Adjusting the share of W replaced by Au to reach a set lattice parameter a in W (bcc)

Using r2SCAN in the unnamed code, we determined the share of W replaced by Au required for the lattice parameter a of W (bcc) to equal 3.20 Å within 0.01 Å. Runs are available at 0, 37.5, 62.5, 87.5 and 100 % and at no other settings.

The search started at 87.5 %, where the value obtained was 3.26 Å.
The value is too high, and one point alone does not indicate the direction of the trend. A second run at 37.5 % gave 3.20 Å.
With this value inside the tolerance, the search was concluded.